**Finding the pressure that gives Cd2AsCl (R-3m) its target lattice parameter a**

At which pressure does the lattice parameter a of Cd2AsCl (R-3m) hit 4.01 Å, within 0.01 Å? We find out by running PBE calculations in GPAW. Keep in mind that the calculations can only be done at 0, 2, 4 and 6 GPa.

Starting point: 0 GPa, which gives 4.13 Å. So far the result is too high. We know that pressure usually shortens the lattice parameters, so that points to 4 GPa as the next setting. It gives 4.04 Å.

A straight line through the last two runs reaches the target at about 5.3 GPa. The nearest available setting is 6 GPa, which gives 4.01 Å. Close enough to the target of 4.01 Å, so we are done after three runs.